For ZrHf2Al (Pmm2), the biaxial strain in the (010) plane is sought at which the volume per atom equals 20.61 Å³ to within 0.04 Å³. Each run uses PBEsol in VASP. The available settings are limited to -1.6, -0.8, 0, +0.8 and +1.6 %.

At +0.8 %, the first run yields 20.46 Å³. Given that stretching a crystal usually gives it more volume and that the present value is too low, the next run uses +1.6 %. Its result is 20.64 Å³. With this result inside the tolerance, the search is complete after two runs.